Target: a minimum direct gap of 3.33 eV for ZnS (R3m), tolerance 0.01 eV. Variable: biaxial strain in the (0001) plane. Calculations: HSE06 in VASP. The crystal structures were relaxed beforehand with a different method, r2SCAN. The set of permitted settings is -0.8, 0, +0.8 and +1.6 %. Runs outside this set are not possible.

The search starts at 0 %, which gives 3.45 eV.
With the value too high and no direction yet known, the next setting is -0.8 %. Result: 3.46 eV.
Since the last step moved away from the target, the next setting is +0.8 %, on the other side. The result is 3.42 eV.
Continuing in the same direction, the run at +1.6 % gives 3.33 eV.
This is within tolerance of the target, and the search ends.